### On the net spin moment per atom of crystals that contain oxygen and the choice of a crystal with a set value

Which of 11 crystals that contain oxygen comes to a net spin moment per atom of 0.17 μB, within 0.01 μB, was determined through successive PBE+U calculations in VASP 6.6.1, one candidate per run. The candidates and their volume per atom, as known from earlier calculations, are set out below.

| candidate | structure | volume per atom (Å³) |
|---|---|---|
| Y4Mn9O17 | P1 | 12.6 |
| Ba2Y2Ni4O11 | Cmmm | 12.2 |
| Rb3V3B2O12 | P31m | 16.0 |
| Mn2CrSbO6 | P2_1/c | 11.1 |
| Li4CoO3 | Cc | 10.1 |
| Rb2VOF5 | Cmcm | 18.8 |
| BaLuNi2O5 | P4/mmm | 12.5 |
| MnFeAg2O3 | P2_12_12_1 | 15.5 |
| YAl4Ni3O12 | Im-3 | 9.2 |
| VAg5O4 | Pmn2_1 | 16.2 |
| Ca3Cr2O6 | I4/mmm | 12.8 |

The choice was guided by earlier results for crystals that contain oxygen, in which a larger volume per atom usually accompanied a smaller net spin moment per atom.

A calculation for Ba2Y2Ni4O11, the first candidate, yields 0.21 μB. Too high a value calls for a larger volume per atom, so Ca3Cr2O6, with 12.8 Å³, follows and gives 0.00 μB. The straight line connecting the two most recent results reaches the target at a volume per atom of about 12.3 Å³, so BaLuNi2O5, with 12.5 Å³, is calculated next. It gives 0.33 μB. Since the value exceeds the target, the next candidate is Y4Mn9O17, whose volume per atom is larger at 12.6 Å³. Its result is 0.17 μB. This crystal is therefore the one that was sought, and the search ended there.